The question was what pressure brings the density of Ba3ZrTi2O9 (P4mm) to 6.007 g/cm³, give or take 0.040 g/cm³. I searched for the answer with MACE-MPA-0 in MACE. Any run I do has to be at one of 0, 5, 10 and 15 GPa, as no other settings are possible.

I started at 0 GPa and got 5.872 g/cm³.

The value so far was too low. Since pressure raises the density, I knew which side to go to, and the next run at 5 GPa gave 6.085 g/cm³.

I ended without a setting that works. 0 GPa and 5 GPa are adjacent settings whose results bracket 6.007 g/cm³, yet both miss the tolerance. 5 GPa comes closest at 6.085 g/cm³, and interpolating linearly puts the target near 3.2 GPa.